## Finding the pressure that gives WMoTe2S2 (P3m1) a chosen mean nearest-neighbour distance

The task is to find the pressure at which the mean nearest-neighbour distance of WMoTe2S2 (P3m1) reaches 2.508 Å, within 0.001 Å. Calculations with rev-vdW-DF2 in VASP 6.6.1 answer it. Settings are fixed in advance. They are 0, 2, 4 and 6 GPa, and runs are possible at these only.

The opening run uses 0 GPa. It yields 2.532 Å. So far the result is too high. Since pressure usually brings the atoms closer together, the search moves to 2 GPa. That run gives 2.523 Å. A linear estimate from the last two runs points to about 5.3 GPa. The closest setting that can be used is 6 GPa. The result there is 2.508 Å. The result meets the target of 2.508 Å within the tolerance. The search stops after three runs.

The table lists all runs described above. They appear in the order they were made.

| pressure (GPa) | mean nearest-neighbour distance (Å) |
|---|---|
| 0 | 2.532 |
| 2 | 2.523 |
| 6 | 2.508 |